At which biaxial strain in the (11-20) plane does Re (hcp) attain a mean nearest-neighbour distance of 2.7347 Å, to within 0.0020 Å? This was determined from PBE calculations performed with GPAW. Calculations are available only at the following settings: 0, +1, +2 and +3 %.

An initial calculation at 0 % yields 2.7532 Å. Since the initial calculation was performed at the extreme setting and already exceeded the target, the search could continue in one direction only. The setting +1 % was examined next and yielded 2.7520 Å. The direction was correct but the step too small, and a further run at +3 % yields 2.7166 Å. Drawing a straight line through the two most recent runs gives an estimate of about +2.0 %. The nearest setting available is +2 %, which yields 2.7338 Å. The tolerance is thus satisfied, and the search terminates after four runs.

For reference, all calculations are collected below in the sequence in which they were carried out.

| strain (%) | mean nearest-neighbour distance (Å) |
|---|---|
| 0 | 2.7532 |
| 1 | 2.7520 |
| 3 | 2.7166 |
| 2 | 2.7338 |